Screening cadmium-doped crystals by change in volume per atom

Using PBE in VASP, we search 9 cadmium-doped crystals for one with a change in volume per atom of 0.446 %, allowing a deviation of 0.030 %. Candidates are calculated one at a time.

The distance to the site's neighbours of each candidate is known from earlier calculations and is listed below.

| candidate | crystal structure | defect | mean distance to neighbours (Å) |
|---|---|---|---|
| GaIn2Sb3 | I-4m2 | Cd-doped, cell of 30 atoms | 2.857 |
| ZnGa2Te4 | I-4 | Cd-doped, cell of 35 atoms | 2.831 |
| Au2P3 | C2/m | Cd-doped, cell of 30 atoms | 2.514 |
| HfZn2SnO6 | R3 | Cd-doped, cell of 40 atoms | 2.193 |
| GaP | R3m | Cd-doped, +1.6% biaxial strain in the (111) plane, cell of 32 atoms | 2.536 |
| Au | bcc | Cd-doped, cell of 32 atoms | 2.884 |
| YBi2ClO4 | P4/mmm | Cd-doped, cell of 32 atoms | 2.284 |
| Al3GaAsP3 | Pmm2 | Cd-doped, cell of 32 atoms | 2.550 |
| MgZnO2 | P3m1 | Cd-doped, cell of 32 atoms | 2.188 |

We can narrow the search with a trend seen in earlier results for cadmium-doped crystals: those with a larger distance to the site's neighbours mostly have a smaller change in volume per atom.

1. First, we calculate Cd-doped Al3GaAsP3. The result is 1.301 %.
2. Too high. The next choice is Cd-doped GaIn2Sb3, with a larger distance to the site's neighbours of 2.857 Å, and it yields 0.835 %.
3. The value lies above the target. We therefore choose a crystal with a larger distance to the site's neighbours, namely Cd-doped Au (2.884 Å), which gives 0.459 %.

This crystal is the one we were looking for, so the search ends after three runs.